**Tuning the band gap of LiTaO3 (R3c) by biaxial strain in the (11-20) plane**

This search looks for the biaxial strain in the (11-20) plane giving LiTaO3 (R3c) a band gap of 3.874 eV, with a tolerance of 0.010 eV. Each run is a PBEsol calculation in Quantum ESPRESSO 7.5. The set-up allows -2.4, -1.2, 0, +1.2 and +2.4 % only, so any answer has to come from one of these.

First run at 0 %: 3.850 eV. The result falls short of the target, but one run alone says nothing about the direction, so +1.2 % is tried next and gives 3.739 eV.

Wrong direction. Going to the other side, at -1.2 %, gives 3.879 eV. That is within the tolerance of the target, so the search stops here after three runs. Between the runs, an interpolation puts the exact value of 3.874 eV at about -0.99 %.